Problem: which of 11 crystals of space group C2/m that contain molybdenum has a density of states near the Fermi level of 0.98 states/eV per atom within 0.03 states/eV per atom? The density of states near the Fermi level is calculated one candidate at a time with r2SCAN in VASP. Values of volume per atom for the candidates, from earlier calculations:

| candidate | volume per atom (Å³) |
|---|---|
| W7Mo | 15.71 |
| HfNb2MoC4 | 11.28 |
| TaMo7 | 15.95 |
| HfWMo2N4 | 10.48 |
| W2MoSi4Ge2 | 13.96 |
| Ti2Mo3 | 15.86 |
| WMo2 | 15.79 |
| Ta2W2Mo3 | 16.34 |
| Ti3Mo4 | 15.88 |
| TiMo2S4 | 16.53 |
| Zr3MoC4 | 12.25 |

For crystals of space group C2/m that contain molybdenum, earlier results indicate that the density of states near the Fermi level is mostly higher where the volume per atom is larger. The search uses this as a guide. Starting with Ti3Mo4, the calculated density of states near the Fermi level is 1.06 states/eV per atom. Since the value lies above the target, W7Mo is chosen for its smaller volume per atom of 15.71 Å³. It yields 0.42 states/eV per atom. The result falls short of the target. The next candidate has a larger volume per atom: Ti2Mo3 (15.86 Å³), giving 0.99 states/eV per atom. This crystal is the one sought, and the search ends after three runs.